To identify which of 13 crystals of the CsCl type reaches a Fermi velocity of 5.476 ×10⁵ m/s, within 0.200 ×10⁵ m/s, the candidates are calculated in turn with revTPSS in VASP 6.6.1. Earlier calculations give the following values of the mean nearest-neighbour distance for the candidates.

| candidate | mean nearest-neighbour distance (Å) |
|---|---|
| GaRu | 2.59 |
| TiOs | 2.65 |
| FePd | 2.61 |
| ZnAg | 2.68 |
| FeNi | 2.43 |
| ScRu | 2.76 |
| ZnNi | 2.44 |
| ZrRh | 2.83 |
| CoPt | 2.58 |
| MnAl | 2.53 |
| FePt | 2.61 |
| LaZn | 3.19 |
| MgRh | 2.68 |

Among crystals of the CsCl type, a higher Fermi velocity is mostly seen where the mean nearest-neighbour distance is larger, according to earlier results. This guides the selection.

For FePt, taken first, the Fermi velocity is found to be 3.368 ×10⁵ m/s.

This is too low, so a crystal with a larger mean nearest-neighbour distance is taken next: ScRu, with 2.76 Å. It gives 5.484 ×10⁵ m/s.

With this result, the search is concluded. This crystal meets the target.